To find the strain along [0001] under uniaxial stress at which MoN (P6_3mc) had a mean nearest-neighbour distance of 2.1489 Å, within 0.0010 Å, a series of PBEsol calculations was run in SIESTA 5.4.2. Runs were possible at -3, -1.5, 0, +1.5 and +3 % and at no intermediate or further settings.

The first run, at 0 %, gave 2.1372 Å. The value so far was too low. Since stretching a crystal usually moves its atoms apart, the next run used +1.5 %, which gave 2.1440 Å.

Drawing a straight line through the last two results placed the target near +2.6 %. The closest setting available was +3 %, and it gave 2.1484 Å. This met the target: at +3 %, the result was 2.1484 Å.

All runs described above are listed below in the order in which they were carried out.

```
strain (%),mean nearest-neighbour distance (Å)
0,2.1372
1.5,2.1440
3,2.1484
```